Among 12 films that contain gallium, the aim is one with an ionisation energy of 4.904 eV, within 0.040 eV. Candidates are calculated one after another with r2SCAN+D3(BJ) in GPAW. The geometries come from a prior relaxation with PBE.

Below is the band gap of each candidate, taken from earlier calculations.

\begin{tabular}{lrrr}
\hline
candidate & crystal structure & film & band gap (eV) \\
\hline
Al2GaP3(100) & I-4m2 & 7.8 Å & 1.7 \\
Al5Ga5Sb4As6(11-20) & – & 10 Å, Sb at the surface & 0.6 \\
GaN(001) & rock salt & 12.8 Å & 0.4 \\
GaAlAs2(11-20) & – & 10 Å, As at the surface & 1.1 \\
GaIn2As3(11-20) & P3m1 & 4.3 Å & 1.8 \\
LiGaSe2(11-20) & R3m & 12.2 Å & 1.3 \\
Ga4SbAsP2(11-20) & – & 8 Å, As at the surface & 1.5 \\
Al5Ga5As6P4(11-20) & – & 10 Å, P at the surface & 1.2 \\
Al3Ga2As3P2(100) & Imm2 & 8.0 Å & 1.5 \\
GaSb(110) & zinc blende & 8.8 Å & 0.8 \\
Ga2Se3(010) & Cc & 6.0 Å & 1.8 \\
AlGaTlP3(010) & Imm2 & 6.0 Å & 0.6 \\
\hline
\end{tabular}

Among films that contain gallium, a larger band gap has mostly gone with a higher ionisation energy in earlier results. That guided the choice here.

The search begins with Al2GaP3(100), whose ionisation energy is 5.926 eV. Since the value is too high, the next choice is GaN(001), whose band gap is smaller at 0.4 eV. The result is 4.907 eV. This crystal is the one being sought, so the search ends after two runs.